Which of 15 crystals of three elements has a band gap of 5.58 eV, within 0.20 eV? The band gap is calculated for one candidate at a time with r2SCANh in VASP 6.6.1. The structures were not relaxed with the method used here. They were relaxed with PBEsol first.

The candidates and their known mean atomic mass are as follows:

\begin{tabular}{lr}
\hline
candidate & mean atomic mass (u) \\
\hline
Si2CO6 (C222) & 18.2 \\
Zn3Te2Se (C222) & 88.4 \\
TiAg4S4 (I-42m) & 67.5 \\
ZnCdTe2 (P3m1) & 108.2 \\
AlBiO3 (R3c) & 56.8 \\
ZrSnO3 (P4mm) & 51.6 \\
BaMg2P2 (P-3m1) & 49.6 \\
Ca2MgO3 (Immm) & 25.4 \\
LiZnAs (half-Heusler) & 49.1 \\
HfSiO4 (P-42\_1m) & 45.1 \\
HfTiO4 (P-42\_1m) & 48.4 \\
AlGa2N3 (P6\_3mc) & 34.7 \\
TeH2O3 (P1) & 29.6 \\
Cd3HgTe4 (P-43m) & 131.0 \\
Na3LiBr4 (Pm-3m) & 49.4 \\
\hline
\end{tabular}

The candidates are crystals of three elements. In earlier results for such crystals, a higher mean atomic mass mostly went with a smaller band gap. This rule guides the search. The first candidate is HfSiO4. Its band gap comes out at 4.64 eV. The result lies below the target. Next is TeH2O3, with a lower mean atomic mass of 29.6 u. It gives 4.67 eV. That is too low. The next candidate has a lower mean atomic mass. It is Si2CO6, at 18.2 u, and it gives 7.54 eV. The linear estimate from the last two results is a mean atomic mass of about 26.0 u. Among the remaining candidates, Ca2MgO3 is nearest, with 25.4 u. The result is 5.68 eV. The target is met by Ca2MgO3, with 5.68 eV, after four runs.